Which of these 16 crystals of space group Imm2 has a minimum direct gap of 0.62 eV, within 0.05 eV? We find out by calculating one candidate after another with LDA in CP2K 2026.2. Known mean nearest-neighbour distances of the candidates, from earlier calculations:

```json
[
  {"candidate": "In3AsP2", "mean nearest-neighbour distance (Å)": 2.542},
  {"candidate": "In5AsP4", "mean nearest-neighbour distance (Å)": 2.536},
  {"candidate": "AlGa2As2P", "mean nearest-neighbour distance (Å)": 2.395},
  {"candidate": "MgCd2Se2S", "mean nearest-neighbour distance (Å)": 2.514},
  {"candidate": "AlGa2In2As5", "mean nearest-neighbour distance (Å)": 2.481},
  {"candidate": "Cd2HgS3", "mean nearest-neighbour distance (Å)": 2.513},
  {"candidate": "Zn5TeSeS3", "mean nearest-neighbour distance (Å)": 2.365},
  {"candidate": "Si2Ge3Sn", "mean nearest-neighbour distance (Å)": 2.402},
  {"candidate": "Al2GaIn2P5", "mean nearest-neighbour distance (Å)": 2.380},
  {"candidate": "Zn3Hg2SeS4", "mean nearest-neighbour distance (Å)": 2.365},
  {"candidate": "Al3Sb2As", "mean nearest-neighbour distance (Å)": 2.513},
  {"candidate": "Cd4HgS5", "mean nearest-neighbour distance (Å)": 2.512},
  {"candidate": "Zn7SeS6", "mean nearest-neighbour distance (Å)": 2.305},
  {"candidate": "Cd5TeSeS3", "mean nearest-neighbour distance (Å)": 2.569},
  {"candidate": "Si3Ge5Sn2", "mean nearest-neighbour distance (Å)": 2.416},
  {"candidate": "AlIn4AsP4", "mean nearest-neighbour distance (Å)": 2.491}
]
```

Earlier results for crystals of space group Imm2 show that those with a larger mean nearest-neighbour distance mostly have a smaller minimum direct gap. That guides the choice here.

The first crystal calculated is Si3Ge5Sn2. Result: 0.38 eV. Below target. Next is Al2GaIn2P5, with a smaller mean nearest-neighbour distance of 2.380 Å. Result: 1.39 eV. Join the last two results with a straight line and the target falls at a mean nearest-neighbour distance near 2.407 Å. We take Si2Ge3Sn, with 2.402 Å, and get 0.59 eV. This crystal meets the condition, and the search ends here.